Target: a minimum direct gap of 1.151 eV, give or take 0.030 eV. Candidates: 11 crystals of space group Pm. Method: PBE+D3(BJ) in GPAW, one crystal per run. From earlier calculations, the formation energy of each candidate is already known:

```
candidate	formation energy (eV/atom)
Mo4SeS7	-0.976
Sb2As2Te5Se	-0.069
ZrHfSeS5	-1.342
LuVAs2Cl2	-0.861
W2Mo2Se3S5	-0.852
Al2Ga6Te3Se3S2	-0.495
W2Mo2Se5S3	-0.763
Mo4Te3S5	-0.693
Mo4TeSe7	-0.626
ScBiSb2Te6	-0.407
WMo3Se4S4	-0.832
```

For crystals of space group Pm, earlier results point one way: a higher formation energy mostly comes with a smaller minimum direct gap. The choice of candidate follows this. We start with Sb2As2Te5Se, which gives 0.267 eV. Too low, so we go to a lower formation energy: Mo4SeS7 (−0.976 eV/atom), which gives 1.305 eV. Join the last two results with a straight line and the target falls at a formation energy near −0.841 eV/atom. We take WMo3Se4S4, with −0.832 eV/atom, and get 1.155 eV. So WMo3Se4S4 is the answer, with 1.155 eV. We needed three runs.